Picking out one of the crystals of space group P-43m that contain nitrogen by its bulk modulus

Here we have 14 crystals of space group P-43m that contain nitrogen, and we want the one whose bulk modulus is 175.22 GPa, within 5.00 GPa. We'll compute bulk modulus candidate by candidate with PET-OMat-S in UPET 0.3.1.

From earlier calculations we already know the mean nearest-neighbour distance for every candidate. The table lists them.

| candidate | mean nearest-neighbour distance (Å) |
|---|---|
| Co4OsN4 | 1.942 |
| GaIn3N4 | 2.067 |
| Mg4MnN4 | 2.075 |
| Sc3GaN4 | 2.054 |
| Al4PN3 | 2.005 |
| Mg4VN4 | 2.061 |
| AlIn3N4 | 2.026 |
| InB3N4 | 1.718 |
| Cu4SnN4 | 2.045 |
| Sc3AlN4 | 2.014 |
| Al3InN4 | 1.953 |
| Mn4SnN4 | 1.968 |
| Al3BN4 | 1.747 |
| B4P3N | 1.801 |

Earlier results for crystals of space group P-43m that contain nitrogen show that those with a larger mean nearest-neighbour distance mostly have a lower bulk modulus. We can use that to guide the choice.

1. We begin with Cu4SnN4 and get a bulk modulus of 141.51 GPa.
2. Too low. Next is Mn4SnN4, whose mean nearest-neighbour distance is smaller at 1.968 Å, and it gives 108.47 GPa.
3. So Mn4SnN4 took us further from the target, even though mean nearest-neighbour distance said otherwise. Mean nearest-neighbour distance is only a rough guide, and the search continues. Since the result is below the target, we pick B4P3N with its smaller mean nearest-neighbour distance of 1.801 Å. That gives 176.80 GPa.

So the search stops here: this crystal is the one, found after three runs.